# A worked search: the mean nearest-neighbour distance of crystals of four elements

Which of 11 crystals of four elements had a mean nearest-neighbour distance of 2.566 Å, within 0.030 Å? To find out, we calculated the mean nearest-neighbour distance of one candidate at a time, using PBEsol in VASP. The table below lists the mean atomic mass of each candidate, which was already known before the search.

| candidate | structure | mean atomic mass (u) |
|---|---|---|
| MnFeC2O6 | R-3 | 23 |
| Zr2NbAlO8 | I-4 | 36 |
| RbLaAsCl | R3m | 84 |
| HfSi4Ge4C | R3m | 59 |
| MnFeNi3Pd3 | P-4m2 | 76 |
| Mg2Zn3TeS4 | R3m | 50 |
| Ti5GeSnC5 | Cm | 41 |
| CrAgSnS4 | P2/m | 58 |
| NiCuAgSn | F-43m | 87 |
| SiGe3Sn3C | P3m1 | 77 |
| MnCu2PbS4 | I-42m | 65 |

From earlier results we knew that, for crystals of four elements, the mean nearest-neighbour distance mostly rose with the mean atomic mass. So when we needed a larger mean nearest-neighbour distance, we looked at candidates with a higher mean atomic mass.

1. We began with Mg2Zn3TeS4 and obtained a mean nearest-neighbour distance of 2.385 Å.
2. The last value was too low, so we looked for a higher mean atomic mass. With 59 u, HfSi4Ge4C fit, and it gave 2.258 Å.
3. Here the rule of thumb failed: the result for HfSi4Ge4C was further from the target than before. Other things besides the mean atomic mass played a part, so we went on. We were below the target. Following the rule of thumb, we tried MnFeNi3Pd3, whose mean atomic mass of 76 u is higher. The result was 2.547 Å.

This crystal met the target of 2.566 Å within the tolerance, so we stopped.